This part of the report searches 16 crystals of space group P6_3/mmc for one with a density of 8.089 g/cm³, within 0.300 g/cm³, and the density of each candidate is calculated in turn with PBEsol in VASP.

The following table gives the mean atomic mass of each candidate, which was known before the search.

```
candidate	mean atomic mass (u)
CsH	67
SrPtAs	119
Au	197
N	14
Ti3AlC2	32
Na	23
BaS	85
AgCl	72
CdS	72
LiF	13
Ge2Sn	88
SrCuSi	60
MoS2	53
K	39
PtS2	86
MgS	28
```

Previous results for crystals of space group P6_3/mmc reveal a tendency for a higher mean atomic mass to accompany a higher density, and the candidates were chosen with this in mind. The first calculation was done for SrPtAs, and the result is 8.540 g/cm³. This is too high, so the next candidate should have a lower mean atomic mass: PtS2, with a mean atomic mass of 86 u, which gives 8.133 g/cm³. This meets the target of 8.089 g/cm³ within the tolerance, so the search ends with this crystal after two runs.